## Search among crystals of four elements for a target shear modulus

Among 13 crystals of four elements, one with a shear modulus of 49.10 GPa, within 5.00 GPa, was sought. Each candidate was calculated in turn with PET-MAD-S 1.6 in UPET. Values of the mean nearest-neighbour distance were available from earlier calculations for all candidates. They are collected in the table below.

```
candidate   structure  mean nearest-neighbour distance (Å)
Al8Bi4As3P        R3m                                2.520
AlGa2SbP2        P3m1                                2.408
W3MoSi7Ge          Cm                                2.592
Be2Cd3Se4S      I-4m2                                2.433
Mg2SnPb2S5        R3m                                2.774
Hf3Nb5C5N3       Amm2                                2.222
K2AgWI6         Fm-3m                                3.043
BaRh2AsP         I4mm                                2.576
TaNb2Si3C6       P3m1                                1.960
Al3Ga3AsP5       P3m1                                2.377
BaSrBrN           R3m                                2.840
Y6ScGaN8         P2/m                                2.356
Ti4TaC2N3         R3m                                2.138
```

Candidates were chosen using a trend seen in earlier results for crystals of four elements, where a larger mean nearest-neighbour distance mostly came with a lower shear modulus. The first calculation, for Be2Cd3Se4S, gave a shear modulus of 23.88 GPa. The value fell short of the target, so the search moved to a smaller mean nearest-neighbour distance, taking Y6ScGaN8 (2.356 Å). It gave 98.54 GPa. A straight line through the last two results put the target at a mean nearest-neighbour distance of about 2.407 Å. Of the crystals left, AlGa2SbP2 came nearest (2.408 Å), and it gave 39.46 GPa. Since the value was too low, Al3Ga3AsP5 was calculated next, as its mean nearest-neighbour distance of 2.377 Å was smaller. The result was 47.34 GPa. With this, the crystal matching 49.10 GPa had been found, after four runs.